For BaCaHf2O6 (I-42m), the question is which pressure gives a volume per atom of 13.583 Å³ within 0.020 Å³. It is answered with SevenNet-0+D3(BJ) calculations, run in SevenNet. For this question the available settings are 0, 1.5, 3 and 4.5 GPa. No other values can be computed.

The first run, at 0 GPa, gives 13.714 Å³. Here the value is too high, and pressure lowers the volume per atom. This points to 3 GPa as the next setting, which yields 13.461 Å³. Drawing a straight line through the two latest points puts the target at roughly 1.6 GPa. At 1.5 GPa, the nearest available setting, the result is 13.585 Å³. The result lies within the tolerance, and the search stops here.